Calculations with PBEsol, performed in GPAW, were used to establish at which pressure the volume per atom of YAl7N8 (P4/mmm) came to 9.218 Å³ within a tolerance of 0.009 Å³. No settings other than 0, 1.5, 3 and 4.5 GPa could be used for the runs.

Starting at 0 GPa, the calculation gave a value of 9.336 Å³. The current value was too high, and because pressure lowers the volume per atom, the search turned to the side this implied. At 1.5 GPa the result was 9.276 Å³. A linear estimate from the last two runs placed the target near 2.9 GPa. The run was made at the closest available setting, 3 GPa, and gave 9.216 Å³. This met the target of 9.218 Å³ within the tolerance, and no further runs were made.